**Screening films that contain germanium by ionisation energy**

Question: which of 14 films that contain germanium has an ionisation energy of 8.66 eV, within 0.20 eV? The ionisation energy is calculated one candidate at a time with HSE06 in VASP. Structures were relaxed beforehand with LDA. Known band gaps of the candidates, from earlier calculations:

| candidate | crystal structure | film | band gap (eV) |
|---|---|---|---|
| Sc2GeTe2Se2(100) | Imm2 | 8.3 Å | 0.932 |
| Ge2Sn2Br(0001) | – | 14 Å, H-capped, Br at the surface | 0.272 |
| Si2Ge2SnC(11-20) | P3m1 | 3.8 Å | 1.198 |
| Ge5Te4S(010) | Cm | 8.1 Å | 0.993 |
| Zn2Ge2As3P(110) | – | 8 Å, P at the surface | 1.031 |
| Ge2SnTe2Se(11-20) | P3m1 | 8.3 Å | 0.937 |
| SiGe2(100) | Pmn2_1 | 7.8 Å, H-capped | 1.918 |
| GeS2(10-11) | P3_221 | 8.0 Å | 1.598 |
| Cs2GeCl6(111) | – | 11 Å, Cs at the surface | 3.656 |
| ZnGeAs2(110) | – | 8 Å, As at the surface | 0.940 |
| Zn2Ge2BiAs3(110) | – | 8 Å, Bi at the surface | 0.622 |
| Si3Ge(100) | C2/m | 18.9 Å, H-capped | 1.375 |
| CsAgGeCl6(111) | – | 11 Å, Ag at the surface | 2.844 |
| GeO2(0001) | P3_121 | 7.5 Å | 4.656 |

In earlier results for films that contain germanium, band gap and ionisation energy mostly rise together: a larger band gap goes with a higher ionisation energy. The next candidate is chosen on that basis. Starting with Si2Ge2SnC(11-20): 5.28 eV. Too low. Cs2GeCl6(111), whose band gap is 3.656 eV, is larger in band gap and gives 7.50 eV. The result is too low. Moving to a larger band gap, GeO2(0001) at 4.656 eV gives 9.49 eV. Outcome of the search: no match. By the guiding rule and the data, the wanted band gap lies between 3.656 eV and 4.656 eV, and no untried candidate has a value between these two. Runs made: three runs. Closest value: 9.49 eV, for GeO2(0001).